The task for VPt (Pmma) is to find the strain along [001] under uniaxial stress that brings its mean nearest-neighbour distance to 2.6463 Å, within 0.0007 Å, using HSE06 calculations in the unnamed code. Available settings for the runs: 0, +1.5, +3 and +4.5 %, and no others.

Starting point 0 % yields 2.6521 Å.

With the starting run at the edge of the range and its value too high, all remaining candidates lie on one side. Result for +3 %: 2.6442 Å.

The target should fall at about +2.2 %, going by a straight line through the last two runs. +1.5 % is the nearest available choice and gives 2.6479 Å.

Closing this search with no hit. Best result is 2.6479 Å from +1.5 %. The target, 2.6463 Å, falls between the results for the adjacent settings +1.5 % and +3 %, and a straight line between them would reach it near +2.1 %.